Calculations with rVV10 in the unnamed code were run on one candidate at a time to find which of 11 crystals that contain boron had a minimum direct gap of 1.39 eV, within 0.06 eV. Each candidate is listed below with its mean atomic mass, which was known before the search.

| candidate | mean atomic mass (u) |
|---|---|
| GaB3As2N2 (Pmm2) | 35 |
| AlB3As2N2 (Pmm2) | 30 |
| GaInBN3 (Amm2) | 40 |
| InB2PN2 (Amm2) | 33 |
| GaB2PN2 (Cm) | 25 |
| GaB2PN2 (Amm2) | 25 |
| AlB2PN2 (Amm2) | 18 |
| BN (zinc blende) | 12 |
| B2PN (Amm2) | 17 |
| B6PN5 (R32) | 14 |
| AlGa2BP4 (Pmm2) | 38 |

Candidates were picked using a trend seen in earlier results for crystals that contain boron, where those with a higher mean atomic mass mostly showed a smaller minimum direct gap.

The first calculation, for GaB2PN2 (Amm2), gave 1.13 eV. Since the last result fell short of the target, AlB2PN2 was tried next, as its mean atomic mass of 18 u was lower. It gave 1.05 eV. With AlB2PN2, the value went the wrong way despite the rule of thumb, so mean atomic mass was not the only factor. The search was continued. Since the last result fell short of the target, B2PN was tried next, as its mean atomic mass of 17 u was lower. It gave 1.37 eV. This crystal was within the tolerance of the target, and the search ended after three runs.